This section finds the pressure that gives Fe3SO6 (R3) a lattice parameter a of 5.029 Å. The tolerance is 0.005 Å. PBEsol calculations in GPAW are used. Calculations can be done at 0, 5, 10 and 15 GPa only.

We start at 5 GPa. The result is 5.088 Å. The last result is too high, and pressure usually shortens the lattice parameters. The next setting is 15 GPa. It yields 5.019 Å. Next is 10 GPa, which lies between 5 GPa and 15 GPa, where the target is bracketed. It gives 5.044 Å. Between 10 GPa and 15 GPa there is no further setting to try. Their results enclose 5.029 Å, yet neither is within the tolerance. The closer one is 15 GPa, at 5.019 Å. A linear estimate places the target near 13.0 GPa.

Table of all runs, in the order carried out:

| pressure (GPa) | a (Å) |
|---|---|
| 5 | 5.088 |
| 15 | 5.019 |
| 10 | 5.044 |